Calculations with r2SCAN in VASP 6.6.1 are used to find, among 15 crystals of space group Fddd, one with a mean nearest-neighbour distance of 1.930 Å within 0.030 Å. Each calculation treats a single candidate.

The table below gives the known mean atomic mass of every candidate.

```
candidate  mean atomic mass (u)
K2NbAgS4                     51
Mg2Cu                        37
RbC8                         20
In2Ru                       110
SnO2                         50
Nb                           93
K2VAgS4                      46
Ga2Ru                        80
K2LiVS4                      33
TiSi2                        35
Ti                           48
BiOF                         81
ZrSi2                        49
Rb2Pd3Te4                   111
HfSi2                        78
```

In earlier results for crystals of space group Fddd, the mean atomic mass and the mean nearest-neighbour distance mostly rise together, a higher mean atomic mass corresponding to a larger mean nearest-neighbour distance. This trend directs the search.

The search begins with BiOF. Its mean nearest-neighbour distance is 2.302 Å. Too high a result calls for a lower mean atomic mass. The candidate SnO2, at 50 u, gives 1.924 Å. The crystal sought has thereby been found, after two runs in total.